### Tuning SnSeS (single layer) to a chosen mean nearest-neighbour distance by varying the biaxial strain in its plane

We want to find the biaxial strain in its plane that brings the mean nearest-neighbour distance of SnSeS (single layer) to 2.617 Å, give or take 0.002 Å, using PET-MAD-S 1.6+D3(BJ) in UPET. Runs can be done at -1.2, 0, +1.2 and +2.4 %, but not at any setting in between or beyond.

At 0 %, the first result is 2.629 Å. Physics helps here: stretching a crystal usually moves its atoms apart. As the current value is too high, we move to −1.2 %. The result is 2.616 Å. That meets the target of 2.617 Å. The search is complete after two runs.